For Zr4Nb2C3N3 (P-3m1), the goal is a volume per atom of 12.25 Å³ within 0.01 Å³, and PET-OMat-S calculations in UPET are used to find the strain along [11-20] under uniaxial stress that achieves it. Runs were possible at 0, +1.2, +2.4 and +3.6 % and at no other settings, which limits the question to these points.

At 0 %, the initial run gives 12.11 Å³. The value so far was too low. Because stretching a crystal usually gives it more volume, the next run used +1.2 %, which gave 12.18 Å³.

A linear estimate from the last two runs points to about +2.4 %, so we run at +2.4 %, the closest available setting, and obtain 12.25 Å³. The value is therefore acceptable, and the search concludes after three runs in total.